Here the task is to find, among 8 crystals of space group Cc, a crystal with a Debye temperature of 235.3 K, within 5.0 K. The Debye temperature is calculated in tblite 0.8.0 with GFN1-xTB, candidate by candidate.

Below, each candidate is listed with its mean atomic mass, which is already known.

```
candidate  mean atomic mass (u)
AlGa2As3                   65.2
Al2GaAs3                   58.1
Si2Ge3Sn                   65.5
AlGaInAs3                  72.7
Ga2InAsP2                  65.2
Al3As2P                    43.6
Al3AsP2                    36.3
In3AsP2                    80.2
```

Among crystals of space group Cc, a higher mean atomic mass has mostly gone together with a lower Debye temperature in earlier results, and the choice of candidates follows this trend.

The calculation for the first candidate, Ga2InAsP2, yields 307.9 K.

The result is too high. The next candidate therefore has a higher mean atomic mass: In3AsP2, at 80.2 u, which gives 232.1 K.

This crystal is therefore the one sought, and the search ends.